The aim was to find the share of Hf replaced by Zr that brings the formation energy of HfSiC2 (Cm) to -0.038 eV/atom, within a tolerance of 0.003 eV/atom, on the basis of PBEsol calculations carried out in CP2K. Runs can be carried out only at 0, 25, 50, 75 and 100 %, with no intermediate settings.

We began at 25 %, which yields -0.090 eV/atom. With the value below the target and only one point available, we added a run at 0 %, which yields -0.103 eV/atom. The value moved away from the target. Going in the opposite direction, to 50 %, gives -0.073 eV/atom. The value approaches the target but does not yet reach it. Going further, to 75 %, gives -0.051 eV/atom. The linear estimate based on the last two runs is about 90 %, and the closest setting that can be used, 100 %, gives -0.037 eV/atom. Since this is within the tolerance, the search is complete after five runs.